For HfSnSe3S (P3m1), the density should reach 6.608 g/cm³, give or take 0.050 g/cm³. The setting varied is the pressure, and each run uses PBE+D3(BJ) in VASP. Runs are available only at the following settings: 0, 1.5, 3 and 4.5 GPa.

The search starts at 0 GPa, which gives 6.490 g/cm³. At this point the value is too low. We know that pressure raises the density. Following that, the next choice is 3 GPa, and the result is 6.967 g/cm³. The results at 0 GPa and 3 GPa bracket the target. A run at 1.5 GPa, in between, gives 6.759 g/cm³. Between 0 GPa and 1.5 GPa there is no available setting, and neither of them comes within the tolerance of the target. The target, 6.608 g/cm³, still lies between their two results. The closer of the pair is 0 GPa, at 6.490 g/cm³, and a straight-line estimate places the target at about 0.7 GPa.

Here is the full list of runs, kept in the order in which they were made.

\begin{tabular}{lr}
\hline
pressure (GPa) & density (g/cm³) \\
\hline
0 & 6.490 \\
3 & 6.967 \\
1.5 & 6.759 \\
\hline
\end{tabular}